For GeBi2Te2S2 (I-4m2), the pressure is sought that brings the mean nearest-neighbour distance to 2.784 Å, within 0.004 Å, using LDA calculations in CP2K 2026.2. No setting other than 0, 2, 4, 6 and 8 GPa can be run.

At 4 GPa, the first run yields 2.793 Å. The value so far is too high. Since pressure usually brings the atoms closer together, the next run uses 8 GPa, which gives 2.755 Å. Since the target falls between the values at 4 GPa and 8 GPa, the run at 6 GPa, between them, comes next and gives 2.773 Å. Between 4 GPa and 6 GPa the result crosses 2.784 Å, yet neither setting falls within tolerance. The nearer of the two is 4 GPa, giving 2.793 Å. Interpolating linearly between them gives about 4.9 GPa for the target.

The complete list of runs, in the sequence they were carried out, is given here.

```
pressure (GPa)	mean nearest-neighbour distance (Å)
4	2.793
8	2.755
6	2.773
```